Our goal was a mean nearest-neighbour distance of 2.4755 Å, within 0.0010 Å, for Ga2SbP (P-4m2). The question was which biaxial strain in the (001) plane gave this, and we found out by calculation with PET-OMAD-S in UPET 0.3.1. We could only run calculations at 0, +1, +2 and +3 %, so we limited the search to these settings.

At 0 %, the first calculation gave 2.4559 Å. At this point the value was too low. We knew that stretching a crystal usually moves its atoms apart, so we chose +2 % as the next setting, on the side that this pointed to. It gave 2.4749 Å. Since this was close enough to the target of 2.4755 Å, no further runs were needed.